Finding the thickness of a film with (110) faces that gives Na2ClF (P4/mmm) the wanted mean nearest-neighbour distance

This search looks for the thickness of a film with (110) faces at which the mean nearest-neighbour distance of Na2ClF (P4/mmm) hits 2.42 Å to within 0.01 Å, using PBEsol as implemented in SIESTA. Runs are possible only at 5.3, 8, 10.6 and 13.3 Å.

The first run, at 8 Å, gives 2.45 Å.

Above target. To learn which way the value moves, we run at 5.3 Å as well and obtain 2.42 Å. That is close enough to 2.42 Å to count, so the search ends after two runs.